The question is at what biaxial strain in the (110) plane the band gap of SnO2 (P4_2/mnm) equals 2.94 eV, give or take 0.04 eV. Each run is an HSEsol calculation in VASP 6.6.1. Before the calculations, each structure was relaxed with PBEsol. The choice is limited to -1.2, 0, +1.2 and +2.4 %. Settings in between can't be run.

At +2.4 %, the result is 2.16 eV. Too low on the first run, at the edge of the range. Only one direction is left to search. With +1.2 %, the result is 2.41 eV. The last two runs, joined by a straight line, point to about -1.3 %. So the next run is at -1.2 %, the nearest setting available, and it gives 2.93 eV. Good enough. The search is finished.